The task is to find the biaxial strain in the (110) plane that brings the basal-plane lattice thermal conductivity at 300 K of Al2BAs3 (I-4m2) to 44.58 W/(m K) within 0.09 W/(m K). I use PBEsol in GPAW 26.7.0 for each run. I can only carry out calculations at -1.5, -1, -0.5 and 0 % and at no other setting.

My first calculation is at 0 %, and the result is 46.83 W/(m K).
Starting from the extreme setting gave a value that is too high, so I move inward to −1 %. The result is 44.52 W/(m K).
I am now within the tolerance of the target and stop after two runs.